This section searches for the thickness of a film with (10-10) faces that gives ZnO (wurtzite) a minimum direct gap of 2.499 eV, with a tolerance of 0.030 eV. All runs use HSE06@PBE, as implemented in GPAW 26.7.0. Before these calculations, all structures had been relaxed with PBE. The available settings are limited to 5.7, 8.5, 11.4 and 14.2 Å.

The first run, at 8.5 Å, gives 2.627 eV.

This exceeds the target. A second run at 11.4 Å is needed to find the direction, and it gives 2.499 eV. This run is within the tolerance, and the search concludes after two runs.